### Setting the volume per atom of ZnAlAsSe (R3m) by adjusting the share of As replaced by Sb

To find the share of As replaced by Sb at which the volume per atom of ZnAlAsSe (R3m) comes to 25.731 Å³ (within 0.200 Å³), I ran PBEsol calculations in GPAW. Keep in mind that calculations could only be done for 0, 33.3, 66.7 and 100 %.

At 66.7 %, the first calculation comes out at 24.699 Å³. That is too low, and one run doesn't show which way to go, so the second run is at 100 %. It gives 25.812 Å³. Close enough: the result is within tolerance, and two runs were needed in total.